Which of 11 crystals of space group P-1 has a volume per atom of 23.26 Å³, within 0.20 Å³? I calculated the volume per atom for one candidate at a time, using MACE-MPA-0+D3(BJ) in MACE 0.3.16. For every candidate, the mean atomic mass is known in advance:

| candidate | mean atomic mass (u) |
|---|---|
| Ga2Ge4O11 | 36 |
| MgMoH2O5 | 22 |
| KBH8O7 | 10 |
| LiBH8O7 | 8 |
| RbBH8O7 | 13 |
| Te3SeO12 | 41 |
| Sc8Al2GaInN12 | 32 |
| Sn3Se2S4 | 71 |
| Ba2Sr2Zr3HfO12 | 55 |
| Na4CuPdF8 | 30 |
| NaBH8O7 | 9 |

Earlier results for crystals of space group P-1 point to a rule that holds for most of them: a higher mean atomic mass goes with a larger volume per atom. The candidates were picked on that basis. For Te3SeO12, the first candidate, the result is 11.60 Å³. Since the value is too low, the next choice is Sn3Se2S4, whose mean atomic mass is higher at 71 u. The result is 23.23 Å³. This is the crystal in question. The search is finished after two runs.